Calculations with MACE-MPA-0+D3(BJ) in MACE are used to determine the pressure at which Mg2SiSnN4 (C2) has a density of 4.47 g/cm³, to within 0.02 g/cm³. Calculations are available only at the following settings: 0, 4, 8, 12 and 16 GPa.

The first run, at 0 GPa, gives 4.26 g/cm³. The current value is too low, and the physics offers a clear guide here: pressure raises the density. Following this, the search turns to 4 GPa, where the value is 4.37 g/cm³.

A linear estimate from the last two results places the target near 7.6 GPa. We therefore run at 8 GPa, the closest available setting, and obtain 4.47 g/cm³. The value falls within the tolerance, and the search stops here, having used three runs.